Which of 15 crystals that contain magnesium reaches an elastic constant C11 of 372.65 GPa within 10.00 GPa? We answer this by calculating each candidate in turn with rigid-ion Morse in LAMMPS. Each candidate already has a calculated volume per atom, shown in the table.

| candidate | volume per atom (Å³) |
|---|---|
| MgZnSn2O6 (R3) | 11.3 |
| MgCoO2 (R-3m) | 9.5 |
| Ca3MgO4 (P4/mmm) | 12.8 |
| MgZn4O5 (I-4m2) | 11.7 |
| MgO (zinc blende) | 12.1 |
| Mg5CoO6 (P3m1) | 12.0 |
| MgZnO2 (P-4m2) | 11.9 |
| MgZn4O5 (R3m) | 11.7 |
| MgSiO3 (R3c) | 8.9 |
| MgZnSi2O6 (R3) | 9.2 |
| Sr3MgO4 (P4/mmm) | 15.5 |
| Mg4Zn3O7 (R-3m) | 9.3 |
| MgTiO3 (cubic perovskite) | 11.1 |
| MgZnGe2O6 (R3) | 9.8 |
| Mg4Zn3NiO8 (P3m1) | 11.9 |

Earlier work on crystals that contain magnesium shows the elastic constant C11 mostly falling as the volume per atom rises, so candidates with a larger volume per atom are expected to have a lower elastic constant C11.

1. Our first calculation, on Mg4Zn3NiO8, returns 189.58 GPa.
2. Too low. The next candidate, MgSiO3, has a smaller volume per atom (8.9 Å³) and yields 423.35 GPa.
3. From a linear estimate, the target lies at a volume per atom of about 9.6 Å³. Among the candidates left, MgCoO2 is closest with 9.5 Å³, giving 298.53 GPa.
4. A linear estimate from the last two results suggests a volume per atom of about 9.1 Å³. Among those left, MgZnSi2O6 is nearest, at 9.2 Å³. Its result is 369.31 GPa.

With this result the search finds its crystal and stops after four runs.